The question here is which of 10 point defects in crystals that contain arsenic has a change in volume per atom of -0.53 %, within 0.08 %, where the change in volume per atom is calculated with PET-MAD-S 1.6 in UPET 0.3.1 one candidate at a time. We start from the distance to the site's neighbours of each candidate, which earlier calculations provide, as shown in the following table.

| candidate | crystal structure | defect | mean distance to neighbours (Å) |
|---|---|---|---|
| AlGa2InAs4 | Pm | Hg-doped, cell of 32 atoms | 2.5965 |
| Ga4SbAs2P | R3m | 12.5% Si | 2.3810 |
| Al3Ga3Sb4As2 | Cm | 25% Sn | 2.6252 |
| Ga4InAs5 | R3m | Zn-doped, cell of 30 atoms | 2.4484 |
| AlGaInAsP2 | Cm | O-doped, cell of 36 atoms | 2.3437 |
| ZnGeAsP | R3m | Ga-doped, cell of 28 atoms | 2.4070 |
| ZnSnAs2 | R3m | 25% Se | 2.6488 |
| ScAlAs2 | R-3m | Zn-doped, cell of 28 atoms | 2.6986 |
| Nb4AsP3 | C2 | 6.25% Hf | 2.6095 |
| AlGa2As3 | Imm2 | Bi-doped, +0.75% biaxial strain in the (001) plane, cell of 30 atoms | 2.6514 |

Among point defects in crystals that contain arsenic, a larger distance to the site's neighbours has mostly gone together with a larger change in volume per atom in earlier results. We use this to choose the next candidate.

A first calculation for O-doped AlGaInAsP2 gives a change in volume per atom of -1.21 %.

Because the result is too low, we choose Ga4SbAs2P with 12.5% Si next, whose distance to the site's neighbours of 2.3810 Å is larger. Its value is -0.50 %.

That matches the target of -0.53 % closely enough, and this crystal is the one the search was after.